The ionisation energy of 10 films that contain gallium is computed candidate by candidate at the r2SCAN level in VASP 6.6.1 until a value of 6.313 eV within 0.050 eV is obtained. The following table lists the candidates together with their mean nearest-neighbour distance, taken from earlier calculations.

\begin{tabular}{lrrr}
\hline
candidate & crystal structure & film & mean nearest-neighbour distance (Å) \\
\hline
Ga2In3As5(11-20) & R3m & 4.2 Å & 2.4786 \\
GaAlAs2(11-20) & R3m & 8.0 Å & 2.4323 \\
AlGa4Sb5(100) & Imm2 & 6.6 Å & 2.6528 \\
AlGa4As4P(100) & Imm2 & 8.0 Å & 2.3949 \\
Ga3AlN4(010) & Cm & 7.9 Å & 1.8734 \\
GaCuTe2(110) & I-42d & 4.2 Å & 2.5330 \\
Ga3In2SbAs4(100) & I-4m2 & 4.2 Å & 2.4747 \\
Ga2O3(0001) & R-3c & 4.5 Å & 1.8246 \\
Al2GaN3(11-20) & P-3m1 & 7.3 Å & 1.9620 \\
MgScGaO4(11-20) & R3m & 4.9 Å & 1.9343 \\
\hline
\end{tabular}

Earlier results for films that contain gallium show that a larger mean nearest-neighbour distance mostly goes with a lower ionisation energy, and this trend is used to guide the choice of candidates. Calculation of the first candidate, GaAlAs2(11-20), gives 5.444 eV. As the result is too low, MgScGaO4(11-20) is calculated next, its mean nearest-neighbour distance of 1.9343 Å being smaller. It yields 5.788 eV. Since this result is too low, a crystal with a smaller mean nearest-neighbour distance is selected next: Ga2O3(0001), with 1.8246 Å, which gives 6.311 eV. This crystal is therefore the one sought, and the search was ended after three runs.